Share of Ca replaced by Mg as a control parameter for the mean nearest-neighbour distance of CaO (rock salt)

For CaO (rock salt), we look for the share of Ca replaced by Mg that gives a mean nearest-neighbour distance of 2.205 Å, accepting a deviation of 0.010 Å. The runs are done with VASP 6.6.1 at the PBEsol level. The runs can only be carried out at the following settings: 0, 25, 50, 75 and 100 %.

Run 1 is made at 100 %. Result: 2.105 Å. Because the opening run was made at an extreme setting and already gave a value that is too low, the search can only move in one direction. We continue with 50 %, which yields 2.272 Å. A straight line through the two latest points gives about 70 %. We run the nearest available setting, 75 %, and get 2.200 Å. This lies within the tolerance around the target of 2.205 Å, so the search ends after three runs.